# Which of the crystals of space group P3m1 that contain sulfur has the band gap I want?

Among 9 crystals of space group P3m1 that contain sulfur, I looked for a band gap of 1.21 eV to within 0.07 eV, calculating one candidate at a time with LDA in GPAW.

The table below lists the mean nearest-neighbour distance for every candidate, taken from earlier calculations.

| candidate | mean nearest-neighbour distance (Å) |
|---|---|
| Zn2BeS3 | 2.18 |
| MgHg2SeS2 | 2.50 |
| BeHgS2 | 2.18 |
| MgCd2SeS2 | 2.49 |
| MgZn2SeS2 | 2.32 |
| TaSn2Se3S3 | 2.57 |
| Mo2Se3S | 2.46 |
| Hg3TeS2 | 2.56 |
| Ge2Se3S | 2.50 |

To pick the next candidate, I leaned on a pattern seen in earlier results for crystals of space group P3m1 that contain sulfur: where the mean nearest-neighbour distance is larger, the band gap is mostly smaller.

1. I began with Ge2Se3S and got 0.00 eV.
2. The value is too low, so the next candidate has a smaller mean nearest-neighbour distance: MgZn2SeS2, at 2.32 Å, giving 1.78 eV.
3. That is too high, so next comes a crystal with a larger mean nearest-neighbour distance: Mo2Se3S, with 2.46 Å. It gives 0.63 eV.

So the trail goes cold. The rule behind my search, read together with the values already in hand, points to a mean nearest-neighbour distance somewhere from 2.32 Å to 2.46 Å. None of the untried crystals has one there. Of everything I computed, MgZn2SeS2 came nearest, with 1.78 eV.